This section finds the strain along [0001] under uniaxial stress at which the transverse strain of MgGeN2 (P3m1) comes to 0.22 %, within 0.03 %, using calculations with PBE+D3 in VASP 6.6.1. Calculations are available only at -1.6, -0.8, +0.8 and +1.6 %.

A first run at +0.8 % yields -0.14 %.

So far the value is too low. It is known that a crystal that is stretched in one direction usually shrinks across it, and this points to -0.8 % as the next setting. The calculation there gives 0.15 %.

Going further in the same direction, the next run is at -1.6 %, which gives 0.32 %.

The search ends without a match. Between -1.6 % and -0.8 %, two adjacent settings, the result crosses the target of 0.22 %, although neither comes within the tolerance. Of the two, -0.8 % comes closest with 0.15 %. Interpolating linearly gives a setting of about -1.13 %.